**Selecting from films with (110) faces by ionisation energy**

Among 13 films with (110) faces, we look for an ionisation energy of 4.3 eV within 0.1 eV, computing each candidate with HSE03 in VASP. We take the crystal structures as relaxed with PBEsol and do not relax them again. For each candidate, the band gap is known from earlier calculations. The table lists these values.

| candidate | crystal structure | film | band gap (eV) |
|---|---|---|---|
| SnSe(110) | rock salt | 12.6 Å | 0.6 |
| YScN2(110) | P4/mmm | 11.7 Å | 0.8 |
| ScAlGaN3(110) | I4mm | 8.6 Å | 2.5 |
| LiH(110) | rock salt | 12.6 Å | 3.7 |
| TiSnS4(110) | Imma | 5.0 Å | 1.4 |
| Li3Ag2I5(110) | – | 10 Å, Ag at the surface | 2.6 |
| GaAs(110) | zinc blende | 4.0 Å | 2.1 |
| ZnSiAs2(110) | I-42d | 4.0 Å | 1.6 |
| Ti2Rh2SbAs(110) | – | 8 Å, Sb at the surface | 0.3 |
| In2SbP(110) | – | 8 Å, Sb at the surface | 0.9 |
| TiS2(110) | I-42d | 7.6 Å | 1.7 |
| Sn2SeS(110) | – | 8 Å, S at the surface | 1.0 |
| LiI(110) | – | 10 Å, Li at the surface | 4.3 |

For films with (110) faces, earlier results link a larger band gap with a higher ionisation energy in most cases. The next choice relies on this.

Candidate one is LiH(110), which yields 4.8 eV.

Too high. Next comes Li3Ag2I5(110), with a smaller band gap of 2.6 eV. We obtain 6.4 eV.

With Li3Ag2I5(110) we move away from the target despite its band gap. We keep searching. Since the result is too high, we go to a smaller band gap: Ti2Rh2SbAs(110), at 0.3 eV, gives 4.3 eV.

With its value inside the tolerance around the target of 4.3 eV, this crystal completes the search after three runs.